The search covers 9 crystals of space group Pm-3m. The goal is a density of 7.34 g/cm³, within 0.30 g/cm³. Each candidate is calculated in turn with BLYP in VASP. Known beforehand is the mean atomic mass of every candidate:

| candidate | mean atomic mass (u) |
|---|---|
| Al | 26.98 |
| Sn | 118.71 |
| K | 39.10 |
| Ca3AsP | 45.23 |
| Cd | 112.41 |
| Bi | 208.98 |
| Sc | 44.96 |
| Mo | 95.95 |
| Fe | 55.84 |

Among crystals of space group Pm-3m, those with a higher mean atomic mass mostly have a higher density. Earlier results show this. The search uses it. Ca3AsP goes first and gives 2.39 g/cm³. The result is below the target, so a crystal with a higher mean atomic mass comes next. This is Sn, with 118.71 u. Its result is 6.17 g/cm³. Since this falls short of the target, the search moves to a higher mean atomic mass. Bi has 208.98 u and gives 9.15 g/cm³. The search ends without a match. The results so far and the rule behind the search put the wanted mean atomic mass between 118.71 u and 208.98 u. No untried candidate falls in that range. The closest result was for Sn, at 6.17 g/cm³.